For Al4As3P (Pmm2), which share of As replaced by Sb brings the density to 3.93 g/cm³, within 0.03 g/cm³? Each trial is a PET-OMAD-S calculation in UPET. The available settings are 0, 33.3, 66.7 and 100 %. There are no runs at any other setting.

The first calculation, at 33.3 %, yields 3.61 g/cm³.

That is too low, and one run does not tell us which way to go. So a second run at 0 %: it gives 3.39 g/cm³.

On a straight line through the last two results, the target sits at about 82 %. At 66.7 %, the nearest setting, we get 3.78 g/cm³.

A straight line through the last two runs reaches the target at about 92 %. The nearest available setting is 100 %, which gives 3.93 g/cm³.

That is within the tolerance, so the search stops here.